Calculations with PBEsol in the unnamed code are used to find at which thickness of a film with (100) faces the mean nearest-neighbour distance of ThSO (P4/nmm) equals 2.449 Å, within 0.002 Å. Calculations are available only at 3.9, 5.9, 7.9 and 9.8 Å.

At 5.9 Å, the first calculation gives 2.454 Å. That is too high. To find out which way the value moves, a second run is made at 3.9 Å, and it gives 2.449 Å. Since the value is now within the tolerance, no further runs are needed. The search took two runs in all.